Search for the share of Se replaced by S at which CdSe (zinc blende) reaches a target lattice parameter a

The lattice parameter a of CdSe (zinc blende) is to reach 6.0088 Å, within 0.0100 Å, by choice of the share of Se replaced by S. Runs use PBE in SIESTA. The settings open to calculation are 0, 25, 50, 75 and 100 %, and no others.

The first run, at 100 %, gives 5.9416 Å. Run one, at the limit of the range, gave too low a value, which leaves the settings on one side. Of these, 50 % is next and yields 6.0752 Å. By a straight line through the last two runs, the target lies near 75 %. At 75 %, the nearest available setting, the result is 6.0089 Å. This is within the tolerance. The search is complete after three runs.